**Target lattice parameter a for MnFeNi5Pt (P4/mmm): a search over share of Ni replaced by Li**

The aim of this search is to find the share of Ni replaced by Li at which the lattice parameter a of MnFeNi5Pt (P4/mmm) reaches 3.597 Å, within 0.004 Å. Each setting is checked by a calculation with PBEsol in VASP. No runs can be made between the listed settings, which are 0, 5, 10 and 20 %.

A first calculation at 20 % yields 3.661 Å. With the starting setting at the edge of what is available and its result above the target, the search can only proceed in one direction. It moves to 10 %, where the calculation returns 3.608 Å. The value approached the target but did not reach it, so the next run is made further along, at 5 %, giving 3.598 Å. This meets the target within the allowed tolerance, and the search ends with three runs in total.